Using the chgnet package with CHGNet 0.3.0, we calculate the minimum optical phonon frequency of 10 crystals of space group R3m one at a time until one comes within 4.00 cm⁻¹ of 63.08 cm⁻¹. The mean nearest-neighbour distance of every candidate is already known from earlier calculations. The table below collects these values.

| candidate | mean nearest-neighbour distance (Å) |
|---|---|
| Zn2TeSe | 2.54 |
| GaInCdO4 | 2.07 |
| GaInP2 | 2.43 |
| MgCd2CoO4 | 2.05 |
| ScZnGaO4 | 1.99 |
| AlInAs2 | 2.56 |
| GaInSb2 | 2.74 |
| GaAlN2 | 1.92 |
| MgCd2CuO4 | 2.04 |
| Si3C | 2.01 |

Earlier results for crystals of space group R3m show that those with a larger mean nearest-neighbour distance mostly have a lower minimum optical phonon frequency, which helps guide the choice here. Our first calculation, for GaInP2, yields 48.30 cm⁻¹. Since the result is below the target, the next candidate should have a smaller mean nearest-neighbour distance. We pick GaInCdO4 (2.07 Å), which gives 61.63 cm⁻¹. That makes it the crystal the search was after, and it ends after two runs.